In this exercise, the pressure is varied until the volume per atom of NbAlAs2Cl2 (P2/m) lies within 0.1 Å³ of 19.7 Å³. The volume per atom is calculated with r2SCAN+D3(BJ) in VASP 6.6.1. For this exercise, the available settings are limited to 0, 2, 4 and 8 GPa.

The search begins at 0 GPa, which gives 20.7 Å³. So far the result is too high, and it is known that pressure lowers the volume per atom. The search therefore continues with 2 GPa and obtains 19.7 Å³. Since this is within the tolerance, no further runs are needed. In total the search took two runs.